Which biaxial strain in its plane gives Hf3Se5S (single layer) an electron affinity of 4.482 eV, within 0.005 eV? Each run is an HSE06@PBE calculation in GPAW 26.7.0. Structures were relaxed beforehand with PBE. The available settings are 0, +0.8, +1.6 and +2.4 %, and no runs can be made at other values.

At 0 % the calculation gives 4.580 eV. With the first run at one end of the range and its value too high, there is only one direction left to search. +0.8 % comes next and yields 4.546 eV. On a straight line through the last two runs, the target falls at about +2.31 %. The run at +2.4 %, closest to that, gives 4.482 eV. That lies close enough to the target of 4.482 eV, and the search stops here after three runs.

The table gives every run in the order it was carried out.

| strain (%) | electron affinity (eV) |
|---|---|
| 0 | 4.580 |
| 0.8 | 4.546 |
| 2.4 | 4.482 |